## Matching a required band gap within a set of crystals that contain lanthanum

Out of 11 crystals that contain lanthanum, the search looks for one with a band gap of 1.51 eV ± 0.10 eV. Each candidate is calculated in turn with PBE in VASP.

The volume per atom of each candidate is known from earlier calculations and is listed below.

| candidate | volume per atom (Å³) |
|---|---|
| LaNbO4 (P2_1/c) | 14.41 |
| La2RuBiO6 (R3) | 15.23 |
| La2Zn17 (R-3m) | 16.89 |
| LaLuNb2O8 (C2) | 13.08 |
| NaLaSn2O6 (P4/mmm) | 13.65 |
| NaLaSn2O6 (C2/m) | 18.16 |
| La4PbSb2 (I-42d) | 33.42 |
| La3ScAl2O9 (P4/mmm) | 11.92 |
| LaYSc2O6 (R32) | 13.17 |
| LaCo2SiGe (I4mm) | 16.68 |
| LaNbSn2O6 (P4/mmm) | 16.41 |

Earlier results for crystals that contain lanthanum show that those with a larger volume per atom mostly have a smaller band gap. This guides the choice of the next candidate.

The first calculation, for LaNbO4, yields 2.16 eV. To bring the result down, a crystal with a larger volume per atom is chosen, namely La2Zn17 at 16.89 Å³, and it yields 0.00 eV. On a straight line through the last two points, the target corresponds to a volume per atom of approximately 15.16 Å³. The nearest remaining crystal, La2RuBiO6 (15.23 Å³), gives 0.00 eV. The search ended without a match. Taken together, the results so far and the search rule place the wanted crystal at a volume per atom between 14.41 Å³ and 15.23 Å³, but none of the untried candidates falls in that range. The closest result was that of LaNbO4, at 2.16 eV.